The band gap of crystals that contain sodium and the search for a wanted value

The target is a band gap of 2.844 eV, with a tolerance of 0.100 eV, and the candidates are 12 crystals that contain sodium. Their band gap is calculated one by one with G0W0@LDA in ABINIT 10.8.3. The crystal structures were not relaxed with the method used for the properties but, in a preceding step, with PBE. The following table gives the mean atomic mass of each candidate, which is known beforehand.

```
candidate         structure  mean atomic mass (u)
NaBiTe2                P3m1                 121.8
Na2S           antifluorite                  26.0
NaLiO          half-Heusler                  15.3
NaLiS          half-Heusler                  20.7
Na2O               P6_3/mmc                  20.7
RbNaHI                 P4mm                  59.1
CsNaTe               P4/nmm                  94.5
NaLiO              P6_3/mmc                  15.3
Cs2Na2TeS              P4mm                  78.6
NaNbO3                  R3m                  32.8
NaTaO3     cubic perovskite                  50.4
KNaH2S2                  Pm                  21.4
```

Earlier results for crystals that contain sodium indicate that a higher mean atomic mass mostly goes together with a smaller band gap. The choice of candidates was based on this.

The first candidate is Na2S, and its band gap comes out as 4.163 eV. As this is above the target, the next candidate is RbNaHI, whose mean atomic mass of 59.1 u is higher. Its calculation yields 5.280 eV. Against the rule of thumb, RbNaHI lies further from the target than the previous candidate. Evidently the mean atomic mass is not all that counts, and further candidates are considered. With the result too high, NaBiTe2 is chosen next for its higher mean atomic mass of 121.8 u. It gives 1.323 eV. A linear estimate from the two most recent results places the target near a mean atomic mass of 97.7 u. Among the crystals left, CsNaTe, with 94.5 u, is closest and yields 2.784 eV. This crystal therefore meets the target of 2.844 eV, and no further candidates need to be examined.